**Finding a crystal of the right ionisation energy among films with (11-20) faces**

The task is to find which of 14 films with (11-20) faces has an ionisation energy of 5.972 eV, within 0.080 eV. The ionisation energy is calculated for one candidate at a time, with PBE in VASP.

Each candidate has already had its band gap calculated, and these earlier results are summarised below.

| candidate | crystal structure | film | band gap (eV) |
|---|---|---|---|
| Mg3Se2S(11-20) | P3m1 | 4.2 Å | 3.18 |
| Al2InAs3(11-20) | P3m1 | 8.3 Å | 1.21 |
| Mg4CdS5(11-20) | R3m | 4.1 Å | 3.15 |
| AlN(11-20) | – | 8 Å, Al at the surface | 2.69 |
| GaBPN(11-20) | R3m | 8.0 Å | 0.85 |
| ZnCdTeSe(11-20) | R3m | 6.6 Å | 1.51 |
| Cd4SeS3(11-20) | P3m1 | 6.4 Å | 1.91 |
| Na3Li3Bi2(11-20) | P-6m2 | 10.4 Å | 0.38 |
| Zn3GeO4(11-20) | R3m | 6.8 Å | 0.79 |
| NaYF4(11-20) | R-3m | 5.9 Å | 5.94 |
| GdAgS2(11-20) | R3m | 6.6 Å | 0.75 |
| AlGaAsN(11-20) | R3m | 7.1 Å | 0.76 |
| Cd2TeSe(11-20) | R3m | 4.5 Å | 1.91 |
| In2CS(11-20) | R3m | 3.8 Å | 1.01 |

Earlier results for films with (11-20) faces show that those with a larger band gap mostly have a higher ionisation energy, and we use this to guide the choice of the next candidate. The first candidate is Al2InAs3(11-20), whose ionisation energy comes out at 5.211 eV. The result is too low, so we pick Cd4SeS3(11-20), which has a larger band gap of 1.91 eV. Its calculation gives 5.998 eV. We have therefore found the crystal in question and can stop here.